A survey of crystals that contain aluminium in search of a wanted effective hole mass

The task is to pick, from 10 crystals that contain aluminium, a crystal with an effective hole mass of 2.063 mₑ within 0.070 mₑ. We calculate the effective hole mass with r2SCAN+rVV10 in VASP 6.6.1, one candidate at a time. Before these calculations, all structures were relaxed with r2SCAN.

We begin from the band gap of each candidate, known from earlier calculations and shown in the table below.

| candidate | structure | band gap (eV) |
|---|---|---|
| BaHfAl2O6 | P4/mmm | 2.48 |
| Al7As6P | R3m | 1.70 |
| Al3InP4 | P-4m2 | 1.82 |
| YAl4N5 | I4/mmm | 1.15 |
| Al10GaInAs12 | Amm2 | 1.65 |
| Sc5Al3N8 | R-3m | 0.80 |
| Al3InO6 | R3 | 4.44 |
| KHf2AlO6 | Amm2 | 3.15 |
| AlGa5Sb6 | P3m1 | 0.48 |
| Al3Ga5N8 | P3m1 | 3.00 |

For crystals that contain aluminium, a larger band gap mostly goes with a larger effective hole mass, as earlier results show. We use this to choose among the candidates.

The search opens with KHf2AlO6, whose effective hole mass is 1.884 mₑ.

That falls short, so a crystal with a larger band gap is next. For Al3InO6, with a band gap of 4.44 eV, we find 2.051 mₑ.

Al3InO6 meets the target with 2.051 mₑ, after two runs in total.